This search identifies, among 11 crystals that contain germanium, a crystal whose effective hole mass equals 1.18 mₑ within 0.10 mₑ, calculating one candidate at a time (LDA, SIESTA 5.4.2). The calculations use structures previously relaxed with r2SCAN.

The minimum direct gap of each candidate is known from earlier calculations, as listed below.

```
candidate,minimum direct gap (eV)
Zr3Ge3N8 (P-6),1.4
SiGe2SnO8 (Cmmm),1.6
Ge2PbTe2Se (Cm),0.6
Ge4SnTe2Se3 (I4mm),0.5
Ge8Te5Se3 (Cm),0.5
Si3Ge11 (Cm),0.5
Sc2ZnGeO6 (P-6m2),0.5
HfGeN2O (Cc),3.4
Ga4GeO8 (C2/m),2.2
Al4GeO8 (C2/m),3.9
Hf3Ge3N8 (P-6),1.5
```

Guided by earlier results, in which crystals that contain germanium with a larger minimum direct gap mostly show a larger effective hole mass, the search proceeds accordingly.

1. The first candidate, HfGeN2O, gives 2.71 mₑ.
2. This is too high, so a crystal with a smaller minimum direct gap follows: Ga4GeO8 (2.2 eV), giving 3.04 mₑ.
3. Ga4GeO8 departs from the expected trend, moving away from the target. Factors beyond the minimum direct gap matter, and the search continues. To lower the result, the next candidate has a smaller minimum direct gap: Ge4SnTe2Se3 at 0.5 eV, yielding 0.15 mₑ.
4. Linear estimation suggests a minimum direct gap of about 1.1 eV. Among those left, Zr3Ge3N8 (1.4 eV) is closest, with a result of 1.22 mₑ.

The search stops here: this is the crystal sought.